Adjusting biaxial strain in the (111) plane to reach a chosen minimum direct gap in MgO (rock salt)

For MgO (rock salt), I searched for the biaxial strain in the (111) plane that brings the minimum direct gap to 5.330 eV ± 0.040 eV. All runs used r2SCAN in the unnamed code. In this setup, runs are possible only at -1.5, 0, +1.5 and +3 %.

Starting point: 0 %, result 5.691 eV. The value is above the target. To find the direction, I tried +3 %, which gave 4.997 eV.

A straight line through the last two runs reaches the target at about +1.6 %. The nearest available setting is +1.5 %, which gave 5.339 eV. The result lies within the tolerance of the target, so no further runs are needed.

The following table gives each run I performed, in the order in which it was done.

| strain (%) | minimum direct gap (eV) |
|---|---|
| 0 | 5.691 |
| 3 | 4.997 |
| 1.5 | 5.339 |